### Search over pressure for a target lattice parameter a in NiPtSiGe (Pm)

At which pressure does the lattice parameter a of NiPtSiGe (Pm) come to 5.3965 Å, within 0.0040 Å? We answer this with PBEsol runs in Quantum ESPRESSO. We can run the calculations only at 0, 2.5, 5 and 7.5 GPa.

Starting point 0 GPa. Result: 5.4492 Å. So far the value is too high, and pressure usually shortens the lattice parameters. This points to 2.5 GPa as the next setting. It gives 5.4264 Å. A straight line through the last two runs reaches the target at about 5.8 GPa. The nearest available setting is 5 GPa, and it gives 5.4044 Å. The trend is right but the step too small. We push on to 7.5 GPa and obtain 5.3843 Å. Between the neighbouring settings 5 GPa and 7.5 GPa, the result passes 5.3965 Å, but neither run lands within the tolerance. The closest setting is 5 GPa with 5.4044 Å. A linear estimate places the target at roughly 6.0 GPa.